For Al3B5N8 (C2), we search for the biaxial strain in the (100) plane that gives a minimum direct gap of 3.048 eV within 0.010 eV, calculating each setting with rev-vdW-DF2 in Quantum ESPRESSO 7.5. Keep in mind that calculations are available only at -1.5, 0, +1.5 and +3 %, so the answer has to be one of these settings.

A first run at 0 % gives 3.019 eV. This is too low, and one run does not tell us which way to go. A second run at +3 % gives 2.942 eV. From the last two runs, a linear estimate gives roughly −1.1 %. The closest available choice is −1.5 %, where we find 3.087 eV. No setting meets the tolerance. The target of 3.048 eV lies between the results for −1.5 % and 0 %, which are neighbouring settings, but neither result is close enough. The closer of the two is 0 %, with 3.019 eV. A straight line between the two results reaches 3.048 eV at about −0.6 %.